To find the strain along [001] under uniaxial stress that gives Zr2CoCu (Pm) a transverse strain of 0.377 % (within 0.070 %), I ran a series of SevenNet-l3i5 calculations in SevenNet 0.13.0. Of all the settings one might want, only -1.5, -0.75, +0.75 and +1.5 % can actually be computed.

A first run at +0.75 % comes out at −0.328 %. The value so far is too low. Since a crystal that is stretched in one direction usually shrinks across it, the next setting to try is −0.75 %, which gives 0.339 %. That counts as a match for the target, and the search is finished after two runs.